A search over biaxial strain in its plane for a chosen effective hole mass of ScGeBiTe4 (single layer)

For ScGeBiTe4 (single layer), the question was at which biaxial strain in its plane its effective hole mass would equal 0.450 mₑ, to within 0.007 mₑ. Runs with mTASK in VASP were made to answer it. These calculations were based on structures that had earlier been relaxed with HSE06. Runs were possible at 0, +0.5, +1 and +1.5 % and at no intermediate or further settings.

The first run, at 0 %, gave 0.431 mₑ.
Since the first run was at the limit of the range and gave too low a value, every remaining candidate lay on one side of it. The following run used +1 % and returned 0.502 mₑ.
A straight line through the last two runs reached the target at about +0.27 %. The nearest available setting was +0.5 %, which gave 0.465 mₑ.
The target of 0.450 mₑ lay between the results for 0 % and +0.5 %, which were neighbouring settings, but neither result was within the tolerance. The closer of the two was +0.5 %, with 0.465 mₑ. A straight line between the two results reached the target at about +0.28 %.